11 crystals that contain potassium are candidates. Goal: density 4.907 g/cm³ within 0.100 g/cm³. The density of each is computed in turn with PET-OMAD-S in UPET.

The mean atomic mass of each candidate is already known:

```
candidate	structure	mean atomic mass (u)
K2S	antifluorite	37
K6BrCl5	Cmmm	41
K2TaNbO6	P4/mmm	45
K2Sr3La2O7	Immm	52
KCaF3	cubic perovskite	27
KNa3Cu4Mo4N8	I-4m2	43
K4NaCl5	Immm	36
RbKF2	P4/mmm	41
KLiO	I4/mmm	21
KZnAs	P6_3/mmc	60
KCdSb	P4/nmm	91
```

The choice relies on earlier results for crystals that contain potassium: where the mean atomic mass is higher, the density is mostly higher.

The search begins with K2Sr3La2O7, which gives 4.781 g/cm³. That is too low. Next comes a crystal with a higher mean atomic mass: KZnAs, at 60 u. It gives 3.849 g/cm³. The result for KZnAs moved away from the target, against the rule of thumb. Mean atomic mass is not all that counts. The search continues. Since the result is too low, we choose KCdSb, whose mean atomic mass of 91 u is higher. The calculation gives 4.882 g/cm³. This crystal matches the target of 4.907 g/cm³. The search ends after three runs.